Finding the biaxial strain in the (100) plane at which SiGeSnN4 (Pm) reaches a given band gap

At which biaxial strain in the (100) plane does the band gap of SiGeSnN4 (Pm) come to 1.82 eV, to within 0.01 eV? We answer this question with PBE calculations in CP2K. The geometries were not optimized anew: they had been relaxed beforehand with PBEsol. Calculations are available only at the following settings: -3.6, -2.4, -1.2 and 0 %.

The calculation at 0 %, our starting point, gives 1.88 eV. The first run was made at the extreme setting, and the value obtained is too high. Only settings on one side remain, so -1.2 % is taken next. It gives 1.87 eV. We have moved the right way but have not yet gone far enough. A run at -2.4 % gives 1.82 eV. At -2.4 % we obtain 1.82 eV, which is within the required tolerance of the target. This concludes the search after three runs.